## Exercise: setting the volume per atom of AlGa3SbAs2P (Pm) by changing the biaxial strain in the (001) plane

The goal is to find the biaxial strain in the (001) plane that brings the volume per atom of AlGa3SbAs2P (Pm) to 23.67 Å³, with a tolerance of 0.05 Å³. Each run is a PBEsol calculation in VASP. The available runs cover -1.5, -0.75, 0, +0.75 and +1.5 %, and no other settings.

Starting at 0 %, we obtain 23.41 Å³.

So far the value is too low. Since stretching a crystal usually gives it more volume, the next run uses +0.75 %, which gives 23.66 Å³. That meets the target of 23.67 Å³ within the tolerance, and the search ends.